At which biaxial strain in the (001) plane does the volume per atom of Si3GeO8 (P-4) come to 16.211 Å³, within 0.030 Å³? This was determined from PET-OMat-S calculations in UPET 0.3.1. Only the settings 0, +0.8, +1.6 and +2.4 % are accessible in the present set of runs.

At 0 %, the initial calculation yields 15.670 Å³. At this stage the result was too low. It is known that stretching a crystal usually gives it more volume, so +1.6 % was chosen next, giving 16.021 Å³.

Linear estimation from the last two results places the target near +2.47 %, so we ran +2.4 %, which yields 16.203 Å³. No further settings were tried, as this value falls within the tolerance. The search thus required three runs.